### Effect of share of Br replaced by I on the lattice parameter b of SnPbBr4 (single layer)

The search determines the share of Br replaced by I at which the lattice parameter b of SnPbBr4 (single layer) reaches 7.7819 Å to within 0.0080 Å, using PBEsol calculations in SIESTA. The computed data cover only the settings 0, 50, 87.5 and 100 %.

A first calculation at 50 % yields 7.6311 Å. As the value is too low and the trend unknown, a second run at 0 % yields 7.5147 Å.

Reversing direction, the next run at 100 % yields 7.8060 Å. A straight line through the last two runs reaches the target at about 92 %, and the nearest available setting, 87.5 %, gives 7.7673 Å. No available setting reaches the target of 7.7819 Å. The neighbouring settings 87.5 % and 100 % give results on either side of it, but neither lies within the tolerance. The closest is 87.5 %, with 7.7673 Å, and a straight line between the two results reaches the target at about 92 %.